This entry determines, by calculations with PBE in SIESTA 5.4.2, the strain along [100] under uniaxial stress that brings the density of ZnCdW2O8 (P2) to 7.532 g/cm³ within 0.005 g/cm³. Results can be obtained at -1.2, 0, +1.2 and +2.4 % and at no other setting.

A first run at 0 % gives 7.570 g/cm³.

The value so far is too high. Since stretching a crystal usually lowers its density, the next setting is +1.2 %, which gives 7.534 g/cm³.

The setting +1.2 % gives 7.534 g/cm³, which meets the target. In all, two runs were needed.